### Which biaxial strain in the (010) plane gives the target band gap in Li2PNO2 (Cmc2_1)

At which biaxial strain in the (010) plane does the band gap of Li2PNO2 (Cmc2_1) reach 6.52 eV, to within 0.02 eV? Calculations with r2SCAN in the unnamed plane-wave code answer this. Runs are possible only at 0, +1, +2 and +3 %.

The first run, at +2 %, gives 6.30 eV.

The value is below the target. With only one run the direction is unclear, so 0 % is tried next, giving 6.53 eV. This lies close enough to the target of 6.52 eV, and the search stops after two runs.